This section finds the strain along [001] under uniaxial stress that gives Fe2Ni3PdPt2 (Pmm2) a mean nearest-neighbour distance of 2.5534 Å, within 0.0010 Å. All runs used PBEsol as implemented in VASP. Only -4.5, -3, -1.5 and 0 % are available as settings for the runs.

A first calculation at 0 % yields 2.5557 Å.
The current result is too high. Because stretching a crystal usually moves its atoms apart, the search moved to -1.5 %, which gave 2.5502 Å.
No setting met the tolerance. The target of 2.5534 Å lies between the results for -1.5 % and 0 %, which are neighbouring settings, but neither result is close enough. The closest is 0 %, with 2.5557 Å. A straight line between the two results reaches the target at about -0.6 %.